Finding the strain along [110] under uniaxial stress at which Fe3Ni3Pt2 (P4mm) reaches a target volume per atom

Here the strain along [110] under uniaxial stress is varied until the volume per atom of Fe3Ni3Pt2 (P4mm) comes to 11.57 Å³, allowing 0.01 Å³ either way. Each run is an EAM calculation in LAMMPS 22 Jul 2025. Of all the settings one might want, only -4.5, -3, -1.5 and 0 % can actually be computed.

The first calculation is at 0 % and yields 11.65 Å³. Here it helps to recall that stretching a crystal usually gives it more volume. The value is currently too high, so the next run uses -3 % and gives 11.56 Å³. That counts as a match for the target, and the search is finished after two runs.